Determination of the strain along [1-100] under uniaxial stress at which SrZn2Sb2 (P-3m1) attains a target density

The aim was to find the strain along [1-100] under uniaxial stress at which the density of SrZn2Sb2 (P-3m1) reached 5.61 g/cm³ within 0.01 g/cm³. This was determined from PET-MAD-S 1.6 calculations in UPET. The grid of settings comprised -1.2, 0, +1.2 and +2.4 % only.

At 0 %, the initial calculation yielded 5.65 g/cm³. Because stretching a crystal usually lowers its density, and the result up to that point was too high, +2.4 % was chosen next. It gave 5.58 g/cm³. From the last two points, a linear estimate put the target at roughly +1.4 %. The closest setting, +1.2 %, was used next and gave 5.61 g/cm³. The value was within the tolerance, and the search was complete after three runs.